For Li (hcp) we seek the biaxial strain in the (11-20) plane that brings its Fermi velocity to 7.907 ×10⁵ m/s, allowing a tolerance of 0.006 ×10⁵ m/s. The calculations are run with PBEsol in Quantum ESPRESSO. It should be borne in mind that the computations are limited to 0, +1.2, +2.4 and +3.6 %.

The first run, at +2.4 %, gives 7.919 ×10⁵ m/s.

Since the result is too high and its trend is not yet known, a second calculation is carried out at +3.6 %, giving 7.968 ×10⁵ m/s.

The direction was wrong, so +1.2 %, on the opposite side, comes next, giving 7.888 ×10⁵ m/s.

No available setting meets the tolerance. The target, 7.907 ×10⁵ m/s, falls between the results at the neighbouring settings +1.2 % and +2.4 %, and the nearer of them is +2.4 %, giving 7.919 ×10⁵ m/s. Interpolating linearly between the two, we would reach the target at roughly +1.9 %.

The table that follows lists each run in turn, in the order in which it was made.

\begin{tabular}{lr}
\hline
strain (\%) & mean Fermi velocity (×10⁵ m/s) \\
\hline
2.4 & 7.919 \\
3.6 & 7.968 \\
1.2 & 7.888 \\
\hline
\end{tabular}